## Finding the thickness of a film with (11-20) faces that gives Ti (P6/mmm) a wanted density of states near the Fermi level

For Ti (P6/mmm), we search for the thickness of a film with (11-20) faces that yields a density of states near the Fermi level of 1.452 states/eV per atom, allowing a deviation of 0.040 states/eV per atom. Each trial is a calculation with PW91 in SIESTA 5.4.2. A run is possible at each of 4.5, 6.8, 9 and 11.3 Å, and these are the only settings we can use.

A first calculation at 9 Å returns 1.607 states/eV per atom.

So far the value is above the target. To learn which way to go, we make a second run at 11.3 Å, and it returns 1.480 states/eV per atom. With this result inside the tolerance, the search stops, having taken two runs in total.